To find the crystal among 11 mercury-doped crystals whose change in volume per atom is 1.779 %, within 0.200 %, the candidates were calculated one by one with VASP 6.6.1 at the PBEsol level.

From earlier calculations, the distance to the site's neighbours is available for every candidate, as shown in the following table.

<table>
<tr><th>candidate</th><th>crystal structure</th><th>defect</th><th>mean distance to neighbours (Å)</th></tr>
<tr><td>Y2Sc2InN5</td><td>R3m</td><td>Hg-doped, cell of 40 atoms</td><td>2.43</td></tr>
<tr><td>InAg6Sn</td><td>P4/mmm</td><td>Hg-doped, cell of 32 atoms</td><td>2.93</td></tr>
<tr><td>LiCdC12</td><td>P6/mmm</td><td>Hg-doped, cell of 56 atoms</td><td>3.73</td></tr>
<tr><td>Al4C3</td><td>R-3m</td><td>Hg-doped, cell of 28 atoms</td><td>2.25</td></tr>
<tr><td>BAs</td><td>zinc blende</td><td>Hg-doped, cell of 32 atoms</td><td>2.43</td></tr>
<tr><td>LuCu2O4</td><td>I4_1/a</td><td>Hg-doped, cell of 28 atoms</td><td>2.23</td></tr>
<tr><td>NaZrAl4</td><td>Pm</td><td>Hg-doped, cell of 24 atoms</td><td>3.05</td></tr>
<tr><td>AlIn3S6</td><td>R3</td><td>Hg-doped, cell of 30 atoms</td><td>2.85</td></tr>
<tr><td>AlBiO3</td><td>R3c</td><td>Hg-doped, cell of 40 atoms</td><td>2.32</td></tr>
<tr><td>Hf2GaSb3</td><td>P-4m2</td><td>Hg-doped, cell of 24 atoms</td><td>2.92</td></tr>
<tr><td>Al2GaP2N</td><td>P3m1</td><td>Hg-doped, cell of 24 atoms</td><td>2.44</td></tr>
</table>

Previous results for mercury-doped crystals reveal a tendency for a larger distance to the site's neighbours to accompany a smaller change in volume per atom, and the candidates were chosen with this in mind.

1. The first candidate is Hg-doped Al4C3, whose change in volume per atom comes out as 3.405 %.
2. Since the result is too high, I chose a crystal with a larger distance to the site's neighbours next, namely Hg-doped Al2GaP2N (2.44 Å), and it gives 1.881 %.

Since this result lies within the tolerance, this crystal is the one being looked for, and the search was complete after two runs.